Using LAMMPS 22 Jul 2025 with LCBOP, we search for the pressure that gives C (diamond) a density of 3.53 g/cm³, accepting any result within 0.01 g/cm³ of this value. Within the present set of calculations, the setting can take only the values 0, 4, 8, 12 and 16 GPa, and values in between are not accessible.

Starting at 4 GPa, we obtain 3.55 g/cm³. As the current result is too high and pressure raises the density, the search continues on the side this indicates, with 0 GPa. That run gives 3.52 g/cm³. At 0 GPa the result of 3.52 g/cm³ satisfies the target of 3.53 g/cm³, and no further runs are needed. In total, two runs were made.